The target was an electron affinity of 4.36 eV, within 0.06 eV. The candidates were 12 films with (100) faces. I calculated one at a time, with HSE06@PBE in GPAW. I didn't relax the structures with the method used here. They had been relaxed with PBEsol beforehand.

The table lists the band gap of every candidate. These values come from earlier calculations.

```
candidate,crystal structure,film,band gap (eV)
Mg3H2Cl4(100),I4/mmm,10.9 Å,5.385
AlIn2N3(100),Cmc2_1,15.3 Å,1.885
Bi2Se2O(100),P4/nmm,8.1 Å,1.355
Cd3Te2Se(100),Imm2,6.8 Å,2.242
ZnCd2SeS2(100),I-4m2,6.1 Å,2.457
Ga2AsP(100),P-4m2,5.9 Å,0.794
Ga3AsP2(100),I-4m2,7.8 Å,1.744
LaBiSe2O(100),P4/nmm,8.2 Å,1.519
Si5Sn(100),I-4m2,"4.0 Å, H-capped",2.235
InHO2(100),Pmn2_1,8.2 Å,3.187
HfGeO4(100),I-4m2,5.7 Å,4.263
Ca2SnO4(100),Pbam,8.6 Å,3.233
```

I chose by band gap. In earlier results for films with (100) faces, crystals with a larger band gap mostly have a smaller electron affinity. AlIn2N3(100) came first, with a result of 4.15 eV. That falls short. A crystal with a smaller band gap should help, so I ran Bi2Se2O(100), whose band gap is 1.355 eV. It gave 4.32 eV. This one fits, so I stopped here.